Finding a suitable formation energy among crystals with the wurtzite structure

Which of 9 crystals with the wurtzite structure has a formation energy of -0.20 eV/atom, within 0.03 eV/atom? To answer this, we calculate the formation energy with RPA@r2SCAN in VASP 6.6.1, one candidate at a time. Before these calculations, the structures had been relaxed with another method, r2SCAN.

Each candidate's mean atomic mass is known in advance. The values are as follows.

```
candidate  mean atomic mass (u)
GaSb                      95.74
AlP                       28.98
BP                        20.89
PdTe                     117.01
HgSe                     139.78
AlSb                      74.37
InSb                     118.29
GaP                       50.35
ZnSe                      72.18
```

Among crystals with the wurtzite structure, earlier results show a general pattern: where the mean atomic mass is higher, the formation energy is mostly higher as well. This helps guide the search.

First we calculate InSb and obtain -0.16 eV/atom. This is above the target. A lower mean atomic mass should help. PdTe has a mean atomic mass of 117.01 u, and its result is -0.05 eV/atom. Contrary to the rule of thumb, PdTe takes us further from the target. This shows that the mean atomic mass is not the only thing that matters, and we go on. With the result above the target, GaSb is selected next for its lower mean atomic mass of 95.74 u. This yields -0.22 eV/atom. That is close enough to -0.20 eV/atom, and the search ends with this crystal.